Here the question is which of 9 crystals that contain arsenic reaches a band gap of 0.8 eV, within 0.1 eV. The candidates are calculated with RPBE in GPAW, one at a time. The crystal structures were relaxed beforehand with r2SCAN, a different method from the one used for these values.

For each candidate we already know the mean atomic mass, as the following table shows.

\begin{tabular}{lrr}
\hline
candidate & structure & mean atomic mass (u) \\
\hline
In3SbAsP & Cm & 95.4 \\
GaInAs2 & R-3m & 83.6 \\
AlGa2As2P & Pm & 57.9 \\
Al6As5P & Pm & 47.3 \\
Na6AsPO8 & P23 & 23.2 \\
Al3Sb2As & Imm2 & 66.6 \\
AlGaIn2As4 & P-4m2 & 78.3 \\
Ga4BiAs3 & Pmm2 & 89.1 \\
AlGaIn4As6 & Cm & 83.8 \\
\hline
\end{tabular}

The choice is guided by earlier results for crystals that contain arsenic. In these, a higher mean atomic mass mostly comes with a smaller band gap.

1. We begin with AlGaIn4As6. Its band gap comes out as 0.2 eV.
2. As the value falls short of the target, a crystal with a lower mean atomic mass is chosen next. This is Al3Sb2As (Imm2), at 66.6 u, and the result is 1.1 eV.
3. A linear estimate from the two most recent results suggests a mean atomic mass of roughly 72.3 u. The closest candidate left is AlGaIn2As4, at 78.3 u, which yields 0.4 eV.

After three runs, it is worth taking stock. The rule behind the search, together with the values computed so far, places the wanted mean atomic mass between 66.6 u and 78.3 u. None of the candidates left to try has a value in that interval, so the search stops at this point. Of the crystals computed, Al3Sb2As (Imm2) came closest, at 1.1 eV.